For SrTaP2Cl (Ima2), the biaxial strain in the (001) plane is varied until the calculated volume per atom equals 23.06 Å³ within 0.02 Å³. All runs use PBEsol in VASP. Only the following settings can be evaluated: 0, +1.2, +2.4 and +3.6 %.

The first run, at 0 %, gives 22.75 Å³.
The value so far is too low. Since stretching a crystal usually gives it more volume, the next run uses +2.4 %, which gives 23.06 Å³.
The result is close enough to the target, and the search stops after two runs.